We searched 9 crystals that contain oxygen for a band gap of 4.98 eV (within 0.10 eV). The band gap of each candidate was computed in turn with mBJ in VASP. Before the calculations reported here, each structure was relaxed with PBE.

The mean atomic mass is already known for every candidate and is listed below.

```
candidate  structure  mean atomic mass (u)
Au2O3           Fdd2                 88.39
Sc2O3          P-3m1                 27.58
Zr2HfTiO8       Cmmm                 44.73
Zn6CdO7         Imm2                 44.05
ZnO         wurtzite                 40.69
AlGa3O6           R3                 33.21
ScBiO3           R3c                 60.39
Ta2ZnO6     P4_2/mnm                 58.14
Zr2HfSiO8        I-4                 43.08
```

For crystals that contain oxygen, earlier results indicate that the band gap is mostly smaller where the mean atomic mass is higher. We rely on this when choosing candidates.

We begin with ScBiO3, whose band gap comes out at 4.13 eV. This is too low, so we turn to a crystal with a lower mean atomic mass: Zr2HfTiO8, whose mean atomic mass is 44.73 u. It gives 3.46 eV. The rule of thumb fails for Zr2HfTiO8, whose result moved away from the target. The mean atomic mass is clearly not all that counts, but we keep going. To bring the result up, we pick a crystal with a lower mean atomic mass, namely AlGa3O6 (33.21 u), and obtain 4.98 eV. This is close enough to 4.98 eV to satisfy the tolerance, and we take this crystal as the result.